**Finding the strain along the line at right angles to a shortest lattice vector under uniaxial stress that gives MoSe2 (single layer) a desired electron affinity**

For MoSe2 (single layer), we searched for the strain along the line at right angles to a shortest lattice vector under uniaxial stress that brings the electron affinity to 4.162 eV, allowing a deviation of 0.010 eV, using rSCAN as implemented in GPAW. The crystal structures had been relaxed with PBE before these calculations. Runs are available at -1.2, 0, +1.2 and +2.4 % and at no other settings.

A first run at 0 % returns 4.095 eV. The result is below the target, but from one run the direction to take is unclear. A run at +2.4 % gives 4.230 eV. Following a straight line through the two most recent runs, we expect the target around +1.2 %. At +1.2 %, the nearest available setting, we obtain 4.164 eV. This is close enough to 4.162 eV to satisfy the tolerance, and the search stops at this point.

All of the runs described above are summarised in the following table, in chronological order.

```
strain (%)  electron affinity (eV)
0                            4.095
2.4                          4.230
1.2                          4.164
```